The task is to find which of 11 crystals that contain arsenic has an entropy at 298 K of 32.2 J/(K·mol of atoms), within 0.5 J/(K·mol of atoms). The entropy at 298 K is calculated for one candidate at a time, with PET-OMAD-S in UPET.

Previous calculations provide the mean nearest-neighbour distance of all candidates. The table below lists them.

| candidate | mean nearest-neighbour distance (Å) |
|---|---|
| In2AsP (P-4m2) | 2.58 |
| Ta2AsP (Pc) | 2.54 |
| GaB3As4 (P-43m) | 2.15 |
| ScCuAs2 (P4/nmm) | 2.60 |
| BaMg2BiAs (C2/m) | 2.89 |
| AlAs (P4_2/mnm) | 2.44 |
| Al2GaSbAs2 (I-4m2) | 2.51 |
| Al3BAs4 (R3m) | 2.31 |
| Ga3AsP2 (I-4m2) | 2.38 |
| KZnAs (P6_3/mmc) | 2.79 |
| WAs2 (C2/m) | 2.54 |

For crystals that contain arsenic, earlier results link mean nearest-neighbour distance and entropy at 298 K. A higher value of one mostly comes with a higher value of the other. The choice of candidates follows this.

A first calculation for BaMg2BiAs yields an entropy at 298 K of 39.5 J/(K·mol of atoms). The result is too high. So the search turns to a smaller mean nearest-neighbour distance. The choice is ScCuAs2, at 2.60 Å. Its result is 33.8 J/(K·mol of atoms). The last two results define a straight line. It reaches the target at a mean nearest-neighbour distance of about 2.52 Å. Al2GaSbAs2 is nearest among those left, at 2.51 Å, and it gives 32.0 J/(K·mol of atoms). The target of 32.2 J/(K·mol of atoms) is reached within the tolerance. This crystal is the answer, found after three runs.